Adjusting strain along [0001] under uniaxial stress to obtain a given minimum direct gap for Si2Ge (P3m1)

At which strain along [0001] under uniaxial stress does the minimum direct gap of Si2Ge (P3m1) reach 1.41 eV, within 0.03 eV? Calculations with G0W0@PBE in VASP 6.6.1 are used to answer this. Before these calculations, all structures were relaxed with PBEsol. Calculations are available at -3, -2, -1 and 0 % and at no other settings.

We begin at 0 %, where the calculation yields 1.74 eV.

The first run was placed at one end of the range of settings, and its result came out too high. Only settings on one side are left to try, so the search moves to -1 %, which gives 1.58 eV.

A linear estimate from the last two results puts the target near -2.1 %. The closest setting that can be used is -2 %, where the result is 1.41 eV.

This lies within the tolerance of the target, and the search ends after three runs.

Each of the runs discussed so far appears in the table that follows, arranged in order of execution.

| strain (%) | minimum direct gap (eV) |
|---|---|
| 0 | 1.74 |
| -1 | 1.58 |
| -2 | 1.41 |